Calculations with MACE-MPA-0+D3(BJ) in MACE 0.3.16 were used to determine at which share of Bi replaced by Sb the lattice parameter c of LiInBi8Te14 (P2/m) comes to 23.962 Å, within 0.020 Å. Runs are available at 0, 12.5, 50 and 87.5 % and at no other settings, which means the setting in question can only be one of these.

At 12.5 %, the first value obtained is 23.906 Å.

As the result is too low and the direction of change is not yet known, the next run is placed at 0 %, which yields 23.951 Å.

Since the value is within the tolerance, the search ends at this run, having used two runs in total.